The task: find the share of S replaced by O at which CaS (rock salt) has a transverse speed of sound of 4.058 km/s, within 0.040 km/s. We use PBE in VASP for each run. Keep the available settings in mind. They are 0, 25, 75 and 100 %, and nothing in between.

First run: at 100 %, we get 4.780 km/s. Since the first setting was at the end of the list and gave a value that is too high, the remaining settings all lie on one side. We take 25 %. The result is 4.073 km/s. Good, that is within the tolerance. No more runs are needed.